### Identifying a crystal with a given mean nearest-neighbour distance among crystals that contain carbon

To determine which of 12 crystals that contain carbon has a mean nearest-neighbour distance of 2.234 Å (tolerance 0.020 Å), successive MACE-MPA-0 calculations were performed in MACE 0.3.16, one candidate at a time. The mean atomic mass of every candidate is known in advance and is given in the following table.

| candidate | mean atomic mass (u) |
|---|---|
| Zr2CN (P-3m1) | 52.12 |
| Ge7Sn2C3 (P3m1) | 65.16 |
| NbSi4Ge2C3 (P3m1) | 38.65 |
| TaVC2 (P2/m) | 63.98 |
| Si3GeC4 (Pm-3m) | 25.62 |
| Ge4Sn3C3 (Cm) | 68.27 |
| Si3Ge2C5 (R3m) | 28.96 |
| HfTi2Nb3C5N (Cm) | 52.25 |
| Hf4CN (Cmmm) | 123.33 |
| TaNb7C4N4 (C2) | 58.46 |
| ScFeBC (P4mm) | 30.91 |
| GaB12C2 (R-3m) | 14.90 |

For crystals that contain carbon, previous calculations indicate that those with a higher mean atomic mass mostly also have a larger mean nearest-neighbour distance, and the next candidate was chosen on this basis.

For the first candidate, Ge7Sn2C3, the calculation gave 2.159 Å. Since the value was too low, Ge4Sn3C3 was calculated next, its mean atomic mass of 68.27 u being higher. The result was 2.187 Å. To raise the value, a candidate with a higher mean atomic mass was selected. Hf4CN, with 123.33 u, gave 2.252 Å. As the value lies within the tolerance, this is the crystal sought, found after three runs.